Finding the pressure that gives CaV2O6 (C2/m) a chosen electronic permittivity

Our question: at what pressure does the electronic permittivity of CaV2O6 (C2/m) reach 4.28, within 0.08? We answer it with PBE calculations in VASP. We can only run the calculation at a fixed set of settings. These are 0, 1.5, 3 and 6 GPa.

First try: 0 GPa. This gives 3.77. We started at the extreme setting. The value was too low. So we can only move in one direction, and 1.5 GPa comes next. It gives 4.03. A linear estimate gives about 2.9 GPa. We pick 3 GPa, the closest available setting. The run gives 4.32. This is within the tolerance, and the search ends. In total we made three runs.